Here is the search for a maximum zone-centre phonon frequency without LO shift of 197.1 cm⁻¹, within 20.0 cm⁻¹, among 10 crystals of space group Cmmm. Each candidate was calculated in turn with MACE-MPA-0 in MACE 0.3.16.

I have listed the mean nearest-neighbour distance for every candidate below, as known from earlier calculations.

```
candidate   mean nearest-neighbour distance (Å)
Fe4Co3Ni                                   2.47
MgNb2O6                                    1.98
Hf2Sn3O10                                  2.09
TaAsSe4                                    2.57
NbInO4                                     2.04
Fe4Co3Pt                                   2.50
Zr2TiPb3O9                                 2.14
NbAsO4                                     2.04
Fe5Ni                                      2.48
Fe4Co3Pd                                   2.48
```

The guide here was a trend from earlier results for crystals of space group Cmmm, in which a larger mean nearest-neighbour distance mostly comes with a lower maximum zone-centre phonon frequency without LO shift. Starting with MgNb2O6, I got a maximum zone-centre phonon frequency without LO shift of 829.6 cm⁻¹. With the result too high, TaAsSe4 came next because of its larger mean nearest-neighbour distance (2.57 Å). It gave 207.2 cm⁻¹. That puts it within the tolerance, so I stopped the search with this crystal.